This search looks for the biaxial strain in the (10-10) plane at which Ga6As5P (P3m1) reaches a volume per atom of 23.095 Å³, within 0.080 Å³. I ran the calculations with r2SCAN in VASP. Calculations can be carried out at -2.4, -1.2, 0, +1.2 and +2.4 % and at no other setting.

I began with a run at +1.2 %, which gave 22.715 Å³.

So far the result is too low. It is known that stretching a crystal usually gives it more volume. On that basis I continued with +2.4 %, which gave 23.125 Å³. The result lies within the tolerance of the target, so no further runs are needed.